Goal: among 13 crystals that contain lanthanum, one with an elastic constant C12 of 80 GPa, within 3 GPa. Candidates run one by one with PBEsol in SIESTA 5.4.2. The table gives the volume per atom of each candidate, taken from earlier calculations.

| candidate | structure | volume per atom (Å³) |
|---|---|---|
| LaSn3 | Cu3Au type | 27.04 |
| La3AlC | Pm-3m | 27.50 |
| La3Pb | Cu3Au type | 31.79 |
| La2Br3F3 | P-6 | 21.41 |
| La3AlGe | Pm-3m | 36.00 |
| La2Br3Cl3 | P-6 | 27.86 |
| LaMg2Ag | Heusler | 22.94 |
| LaAlPbO4 | I4mm | 12.89 |
| LaIn3 | Cu3Au type | 26.16 |
| La3InSi | Pm-3m | 35.38 |
| La3InB | Pm-3m | 29.18 |
| LaGa3 | Cu3Au type | 21.34 |
| LaZn | CsCl type | 25.05 |

For crystals that contain lanthanum, earlier results link a larger volume per atom mostly to a lower elastic constant C12, which guides the next choice.

Run 1 is LaMg2Ag, with elastic constant C12 at 39 GPa. That is too low, so the next candidate has a smaller volume per atom: LaAlPbO4, with 12.89 Å³. It gives 97 GPa. To bring the result down, LaGa3 was tried, having a larger volume per atom of 21.34 Å³. It gives 42 GPa. The search ended without a match after three runs. From the results so far and the search rule, the wanted crystal should have a volume per atom between 12.89 Å³ and 21.34 Å³, but no untried candidate falls in that range. The closest result was that of LaAlPbO4, at 97 GPa.